Search over strain along [0001] under uniaxial stress for a given volume per atom in Al4C3 (R-3m)

Calculations with PET-MAD-S 1.6 in UPET 0.3.1 serve to determine the strain along [0001] under uniaxial stress at which Al4C3 (R-3m) reaches a volume per atom of 11.720 Å³, within 0.010 Å³. Calculations can be carried out only at the following settings: 0, +0.8, +1.6 and +2.4 %.

Starting at 0 %, the result is 11.527 Å³.

At this stage the value is too low. Given that stretching a crystal usually gives it more volume, +0.8 % is the setting to try next, and it gives 11.601 Å³.

Next, a linear estimate through the last two runs gives about +2.09 %, so the run is made at +2.4 %, the nearest available. It gives 11.749 Å³.

Between +0.8 % and +2.4 % the target is crossed, so a run at +1.6 % follows, giving 11.675 Å³.

Since +1.6 % and +2.4 % are adjacent settings whose results enclose the target of 11.720 Å³, no further setting can be tried, and neither result is within the tolerance. The closest value is 11.749 Å³, from +2.4 %. By linear interpolation, the target would be reached at about +2.09 %.

Listed in the following table are all runs, in the order they were made.

| strain (%) | volume per atom (Å³) |
|---|---|
| 0 | 11.527 |
| 0.8 | 11.601 |
| 2.4 | 11.749 |
| 1.6 | 11.675 |